The aim is to find, among 11 crystals of space group Immm, a crystal whose effective electron mass is 0.43 mₑ to within 0.01 mₑ. Candidates were calculated one after another using PBE in FLEUR. All calculations start from structures relaxed with PBEsol. For each candidate, the band gap has already been calculated. These values are collected below.

| candidate | band gap (eV) |
|---|---|
| Y2InN3 | 1.3 |
| Mg2ZnO3 | 2.9 |
| YSc2Al2N5 | 0.5 |
| KNa2Cl3 | 5.0 |
| Li2AgCl3 | 2.7 |
| Mg2SnS3 | 0.9 |
| Li5BrCl4 | 5.7 |
| SiSn3O8 | 1.5 |
| Y2Ga3N5 | 0.4 |
| Mg3Cd2O5 | 1.5 |
| KAg2Cl3 | 1.6 |

Earlier results for crystals of space group Immm show that those with a larger band gap mostly have a larger effective electron mass. This tendency guides the choice of the next candidate. For KAg2Cl3, the first candidate, the calculated effective electron mass is 0.33 mₑ. The next candidate is Mg2ZnO3, selected for its larger band gap of 2.9 eV, since the previous value was too low. Its result is 0.30 mₑ. The result for Mg2ZnO3 does not follow the expected trend and moves away from the target. The band gap is therefore only a partial guide, and further candidates are considered. To raise the result, a candidate with a larger band gap is needed. KNa2Cl3, at 5.0 eV, gives 0.42 mₑ. This crystal meets the target within the tolerance and is the one sought.